**Searching among crystals that contain germanium for a crystal with a chosen band gap**

This search looks among 13 crystals that contain germanium for a band gap of 2.64 eV within 0.20 eV. Each candidate is calculated in turn with WC in GPAW 26.7.0. All structures come from an earlier relaxation with HSE06.

The table gives the known mean atomic mass of every candidate.

| candidate | mean atomic mass (u) |
|---|---|
| Hf2SiGeO8 (P2/c) | 49 |
| Ge3PbTe4 (R3m) | 117 |
| In2Ge2O7 (C2/m) | 44 |
| SiGeO4 (P2_1) | 27 |
| SiGeO4 (I-4) | 27 |
| GeTe (R3m) | 100 |
| MgAg2GeTe4 (I-42m) | 103 |
| GePb3Te4 (R3m) | 151 |
| Nb2Co2SiGe (P-4m2) | 67 |
| CaGe2O5 (C2/c) | 33 |
| GeS2 (I-42d) | 46 |
| ZnGeP2 (I-42d) | 50 |
| GePbTe2 (Pm) | 134 |

For crystals that contain germanium, earlier results indicate that band gap mostly falls where mean atomic mass is higher. The search uses this to pick candidates.

Starting with GePbTe2, the calculation gives 0.45 eV. Since the result is too low, Nb2Co2SiGe is chosen next for its lower mean atomic mass of 67 u, and it gives 0.93 eV. The value lies below the target. A candidate with a lower mean atomic mass is needed. SiGeO4 (P2_1), at 27 u, gives 3.95 eV. Next, In2Ge2O7 is chosen, since its mean atomic mass of 44 u lies nearest to the 44 u given by a straight line through the last two results. It gives 2.07 eV. From the last two results, a straight line points to a mean atomic mass of about 39 u. Closest to that is CaGe2O5, with 33 u, which gives 2.74 eV. This crystal is the one that was looked for, and the search ends here.